**Using the strain along [100] under uniaxial stress to reach a target band gap for SiGe7 (Cm)**

Here we want to know what strain along [100] under uniaxial stress brings the band gap of SiGe7 (Cm) to 0.30 eV, within a tolerance of 0.01 eV. Each step is a calculation with rSCAN using VASP. In this tutorial, the only settings we can run are 0, +0.75, +1.5 and +2.25 %.

Starting at 0 %, the result is 0.52 eV. Because we started at an extreme setting and the result was too high, there is only one direction left to go. Next comes +0.75 %, which gives 0.46 eV. Using a straight line through the two latest results, the estimate is about +2.75 %. The closest setting we can use is +2.25 %, and it yields 0.30 eV. Here the result matches the target of 0.30 eV within the tolerance, and the search ends.

Below, each run from the steps above appears once, in the same order as in the text.

| strain (%) | band gap (eV) |
|---|---|
| 0 | 0.52 |
| 0.75 | 0.46 |
| 2.25 | 0.30 |